Using Quantum ESPRESSO with rev-vdW-DF2, we change the biaxial strain in the (0001) plane for GeBi4Te7 (P-3m1) until its band gap lies within 0.01 eV of 0.40 eV. Runs can be done only at 0, +1, +2 and +3 %.

Starting point: +3 %, giving 0.24 eV. With the starting setting at one end of the range giving too low a value, all remaining candidates lie on one side. Running +1 % gives 0.34 eV. From a straight line through the last two points, the target lies at about -0.2 %. At 0 %, the nearest available setting, the run gives 0.40 eV. The result is close enough to 0.40 eV, and the search ends here.

For reference, the following table collects the runs described above in the order in which they were made.

| strain (%) | band gap (eV) |
|---|---|
| 3 | 0.24 |
| 1 | 0.34 |
| 0 | 0.40 |